Task: find the biaxial strain in the (0001) plane that brings the density of ZrTi2 (P6/mmm) to 5.551 g/cm³. The result may deviate by 0.006 g/cm³. We compute with PBEsol in Quantum ESPRESSO. The search is limited to the settings 0, +0.5, +1 and +1.5 %.

A run at +1.5 % comes first. It returns 5.443 g/cm³. The value so far is too low. We know that stretching a crystal usually lowers its density. The next setting is therefore +0.5 %. It gives 5.516 g/cm³. A straight line through the last two runs reaches the target at about +0.02 %. The nearest available setting is 0 %. It gives 5.554 g/cm³. That lies within the tolerance. The search took three runs.